Among 11 point defects in crystals that contain nitrogen, we look for a substitution energy of 2.056 eV with a tolerance of 0.200 eV. The substitution energy of each candidate is calculated with PET-OMat-S in UPET, one at a time. The following table gives the change in volume per atom of the candidates, taken from earlier calculations.

```
candidate   crystal structure                      defect  change in volume (%)
ScAl3In2N6               P3m1  Sn-doped, cell of 36 atoms                −0.621
HfNbN2                  P-6m2  Ta-doped, cell of 36 atoms                −0.398
HfGe5N8                   I-4  Sb-doped, cell of 28 atoms                 2.542
MgSiN2                 Pna2_1  Mn-doped, cell of 32 atoms                 0.293
Zr2HfN3                I4/mmm  Pb-doped, cell of 30 atoms                 3.235
Si3N4                   I-43d  Al-doped, cell of 28 atoms                 1.742
ZnCN2                   I-42d  As-doped, cell of 32 atoms                 4.836
Al2In6AsN7                 Cm  Ge-doped, cell of 32 atoms                −1.892
BeSiN2                 Pna2_1  Ge-doped, cell of 32 atoms                 1.245
Ga3AlN4                 P-43m  Pb-doped, cell of 32 atoms                 3.699
HfTi3C3N                  R3m  Na-doped, cell of 32 atoms                −0.287
```

For point defects in crystals that contain nitrogen, earlier results give a useful rule: when the change in volume per atom is larger, the substitution energy is mostly higher too. The choice below follows this rule.

The first candidate is Ge-doped BeSiN2. Its substitution energy comes out as 2.525 eV.

Too high. Following the rule of thumb, we pick Mn-doped MgSiN2, with a smaller change in volume per atom of 0.293 %. The result is 2.141 eV.

The target is met by Mn-doped MgSiN2, with 2.141 eV.